For GaB2N3 (Imm2), which biaxial strain in the (001) plane gives a band gap of 2.875 eV, within 0.003 eV? I find out by running PBEsol calculations in Quantum ESPRESSO 7.5. You can choose among -1.6, -0.8, 0, +0.8 and +1.6 %, since these are the settings at which runs can be done.

At 0 %, the first result is 2.769 eV. The value is below the target. With a single run I cannot tell the direction, so I try -0.8 % next and get 2.671 eV.

A straight line through the last two runs reaches the target at about +0.87 %. The nearest setting available is +0.8 %, and it gives 2.866 eV. Still not far enough, although the direction is right. The run at +1.6 % gives 2.874 eV. This meets the target of 2.875 eV within the tolerance, and the search stops.